Setting the density of VPd3 (I4/mmm) by biaxial strain in the (001) plane

Which biaxial strain in the (001) plane gives VPd3 (I4/mmm) a density of 10.58 g/cm³? A deviation of up to 0.01 g/cm³ is accepted. The density is calculated with PET-OMat-S in UPET. The available settings are -1, 0, +1 and +2 %. No others can be computed.

At +1 %, the result is 10.43 g/cm³. The result is too low, and stretching a crystal usually lowers its density. So -1 % is the next setting. It yields 10.59 g/cm³. This meets the target, 10.58 g/cm³, within the tolerance. The search took two runs.